Problem: find the pressure for which the mean nearest-neighbour distance of SrCN2 (R-3m) is 1.578 Å, within 0.002 Å. Method: calculations with TPSS, carried out in VASP 6.6.1. Calculations can only be carried out at the following settings: 0, 2, 4, 6 and 8 GPa.

The first run, at 0 GPa, gives 1.589 Å. It is known that pressure usually brings the atoms closer together. Since the value so far is too high, this points the search toward 4 GPa, and that setting gives 1.570 Å. A straight line through the last two runs reaches the target at about 2.3 GPa. The nearest available setting is 2 GPa, which gives 1.579 Å. Since this value lies within the tolerance, no further run is needed.